The task was to find the pressure that brought the density of Si3N4 (P6_3/m) to 3.274 g/cm³, within 0.010 g/cm³. Calculations were done with PBEsol in VASP. The available runs covered 0, 4, 8 and 16 GPa and no other settings.

A first run at 0 GPa gave 3.177 g/cm³.
4 GPa came next and gave 3.228 g/cm³. It was chosen because the value had been too low and pressure raises the density.
A linear estimate from the last two runs put the target near 7.6 GPa, so we ran at 8 GPa, the closest setting available. It gave 3.277 g/cm³.
The value was within the tolerance, which ended the search.